We look for a crystal among 12 films that contain aluminium whose electron affinity is 3.62 eV, to within 0.09 eV. Candidates are calculated one by one with PBEsol in VASP. For each candidate, the band gap from earlier calculations is as follows.

\begin{tabular}{lrrr}
\hline
candidate & crystal structure & film & band gap (eV) \\
\hline
AlGa2N3(110) & – & 10 Å, Al at the surface & 1.77 \\
Al3Ga2Sb5(11-20) & R3m & 8.7 Å & 0.58 \\
Al2Ga3Sb4As(010) & Cm & 4.3 Å & 1.20 \\
Al3SbAs2(11-20) & P3m1 & 10.3 Å & 0.49 \\
AlGa4AsP4(100) & Imm2 & 3.9 Å & 1.71 \\
YScAlN3(11-20) & P3m1 & 9.5 Å & 0.90 \\
AlN(001) & rock salt & 12.2 Å & 3.43 \\
LaAlH6(11-20) & R-3m & 6.4 Å & 2.31 \\
Al3As2P(11-20) & P3m1 & 4.0 Å & 1.96 \\
AlAs(001) & Pa-3 & 10.4 Å & 1.18 \\
Al3Ga3Sb2As3P(010) & Cm & 6.1 Å & 0.21 \\
Al2InSb3(100) & Imm2 & 4.4 Å & 1.30 \\
\hline
\end{tabular}

We rely on a trend seen in earlier results for films that contain aluminium. Those with a larger band gap mostly have a smaller electron affinity.

First we calculate YScAlN3(11-20), which gives 2.30 eV. Too low. Moving to a smaller band gap, the search takes Al3Ga3Sb2As3P(010), at 0.21 eV, which returns 4.96 eV. Drawing a straight line through the last two results, we expect the target near a band gap of 0.56 eV. Al3Ga2Sb5(11-20), with 0.58 eV, is the nearest remaining candidate and gives 4.16 eV. No candidate was found. Going by the results collected and the rule used to choose candidates, a crystal that meets the target would have a band gap between 0.58 eV and 0.90 eV. None of the candidates still untried falls there. The best result, 4.16 eV, belongs to Al3Ga2Sb5(11-20).